Locating the thickness of a film with (11-20) faces that yields a desired minimum direct gap for CdPbTeSe (P3m1)

Using Quantum ESPRESSO with optB88-vdW, we search for the thickness of a film with (11-20) faces that brings the minimum direct gap of CdPbTeSe (P3m1) to 2.2 eV within 0.1 eV. The crystal structures were relaxed beforehand with PBEsol. Only the settings 4.6, 6.9, 9.2 and 11.6 Å are admissible for the calculations.

At 11.6 Å, the initial calculation yields 1.4 eV. The opening run at the edge of the range produced a value that is too low. With one side excluded, the search continues at 6.9 Å, which yields 1.7 eV. The step was too small, though correctly directed. The next run, at 4.6 Å, gives 2.2 eV. This lies within the tolerance, and the search ends after three runs.